# Search over strain along [100] under uniaxial stress for a chosen uniaxial stress of Al5GaAs6 (Cm)

Which strain along [100] under uniaxial stress gives Al5GaAs6 (Cm) a uniaxial stress of 0.876 GPa, within 0.200 GPa? Each run is a PBE calculation in GPAW 26.7.0. Runs are limited to -2, -1, +1 and +2 %.

Initial setting +2 % gives 1.955 GPa. So far the result is too high. Because more stretching needs more tensile stress, the search moves to +1 %. The result there is 0.983 GPa. That lies close enough to the target of 0.876 GPa, and the search stops here after two runs.